The aim here is to find the thickness of a film with (11-20) faces at which CoCu (WC type) has a maximum atomic spin moment of 1.825 μB, within 0.004 μB, using PBEsol calculations in GPAW. Calculations can be carried out only at 3.7, 4.9, 6.1 and 7.4 Å, so any answer is restricted to these settings.

The first run, at 3.7 Å, gives 1.878 μB. The first run used a setting at the end of the available range, and its result was too high. Only settings on one side therefore remain, and the next to try is 4.9 Å, which gives 1.827 μB. The result is close enough to 1.825 μB, and the search stops here after two runs.